Using PBEsol in VASP, we calculate the bulk modulus of ScSb (rock salt) at several values of the share of Sb replaced by P until it reaches 72.73 GPa, within 2.00 GPa. Calculations are available only at 0, 25, 50, 75 and 100 %, so the answer has to be chosen from among these settings.

A first calculation at 25 % yields 77.26 GPa. The value is above the target, but one run alone does not show the direction, so we try 0 % next and obtain 71.87 GPa. With this result inside the tolerance, the search is finished.